For GaBAs2 (P-4m2), what strain along [110] under uniaxial stress gives a mean nearest-neighbour distance of 2.183 Å within 0.001 Å? Calculations with LDA, done in GPAW, will tell us. The calculations can only be run at the following settings: -3.6, -2.4, -1.2 and 0 %.

Our first calculation is at 0 %. The result is 2.194 Å. The result so far is too high. Since stretching a crystal usually moves its atoms apart, the next setting should lie on the side that corrects this, so we ran -2.4 %, which gave 2.186 Å. Drawing a straight line through the last two results, we expect the target near -3.3 %. We take the closest setting we can, -3.6 %, and get 2.183 Å. This result meets the target within the tolerance, so we stopped the search at this point.